**Finding the pressure that gives H4CSN2 (P2_1/c) a chosen lattice parameter c**

This section determines the pressure that brings the lattice parameter c of H4CSN2 (P2_1/c) to 12.8896 Å within 0.0100 Å. The calculations use r2SCAN+D4 in the unnamed code. We can run the calculation only at 0, 2, 4 and 8 GPa.

We begin at 0 GPa and obtain 13.0890 Å. So far the value is too high. Given that pressure usually shortens the lattice parameters, the search turns to 4 GPa, where the calculation yields 12.9702 Å. A linear estimate from the last two runs places the target near 6.7 GPa. We run at 8 GPa, the closest available setting, and obtain 12.8910 Å. This meets the target 12.8896 Å within the tolerance and ends the search after three runs.